## Tuning the minimum direct gap of Al3InAs2P2 (Pmm2) through the strain along [100] under uniaxial stress

The aim of this part of the work was to locate the strain along [100] under uniaxial stress for which the minimum direct gap of Al3InAs2P2 (Pmm2) equals 2.18 eV within a tolerance of 0.01 eV. The calculations were carried out with GLLB-SC in GPAW. Structural relaxation had been carried out separately with r2SCAN before the properties were computed. Since runs are possible only at -1.6, -0.8, 0, +0.8 and +1.6 %, the answer is restricted to these values.

We began at +1.6 %, where the calculation yields 2.45 eV. With the first run at the edge of the range giving too high a value, the search could continue in one direction only, and the run at 0 % then gave 2.34 eV. A straight line through the last two results reaches the target at about -2.33 %. The nearest available setting is -1.6 %, which gives 2.18 eV. This is close enough to the target of 2.18 eV to fall within the tolerance, which ended the search.